**Screening crystals that contain gallium for a given band gap**

Among 13 crystals that contain gallium, we look for one with a band gap of 0.512 eV, within 0.100 eV. Each candidate is calculated in turn with PW91 in VASP. The candidates and their formation energies, as found in earlier calculations, are these:

| candidate | formation energy (eV/atom) |
|---|---|
| AlGa2As2N (Imm2) | -0.314 |
| AlGa2InS6 (R3) | -0.643 |
| AlGa3SbAs2P (Pm) | -0.337 |
| Sc2GaInO6 (R3) | -2.653 |
| GaInAs2 (P4/mmm) | 0.131 |
| AlGaS3 (R3c) | -0.784 |
| GaTlAsP (R3m) | -0.037 |
| Ga3W (I4/mmm) | 0.175 |
| Ga2InAsN2 (P3m1) | -0.027 |
| Ga3InO6 (R3) | -1.800 |
| GaF3 (R-3c) | -2.615 |
| ScAlGa2N4 (Pm) | -0.991 |
| Cs2Ga2SO3 (R-3m) | -1.569 |

Within crystals that contain gallium, earlier results link a higher formation energy to a smaller band gap in most cases. This points the search to the next candidate.

First comes Cs2Ga2SO3, whose band gap is 1.897 eV. The last value is too high. A higher formation energy points to AlGa2InS6, at -0.643 eV/atom, which gives 0.702 eV. A straight line through the last two results puts the target at a formation energy of about -0.496 eV/atom. Of the remaining candidates, AlGa3SbAs2P comes nearest, with -0.337 eV/atom, and it gives 0.287 eV. No crystal meeting the condition was found in three runs. Taken together with the guiding rule, the results narrow the wanted formation energy to the interval between -0.643 eV/atom and -0.337 eV/atom. The untried candidates all lie outside it, so the search ends. The closest value obtained was 0.702 eV, for AlGa2InS6.